## Effect of biaxial strain in the (010) plane on the volume per atom of BaBrClO6 (Cc)

At which biaxial strain in the (010) plane does the volume per atom of BaBrClO6 (Cc) equal 17.682 Å³, within 0.010 Å³? The question is answered by PBEsol calculations in VASP 6.6.1. Runs are restricted to the settings 0, +0.8, +1.6 and +2.4 %.

The first run, at 0 %, gives 17.647 Å³. At this stage the result was too low. It is known that stretching a crystal usually gives it more volume. Accordingly, the search moved to +0.8 %, where the calculated value was 17.718 Å³. No available setting met the tolerance. The target of 17.682 Å³ lies between the results for the neighbouring settings 0 % and +0.8 %, but neither falls within the tolerance. The closer of the two is 0 %, with 17.647 Å³. Linear interpolation between the two results places the target at about +0.39 %.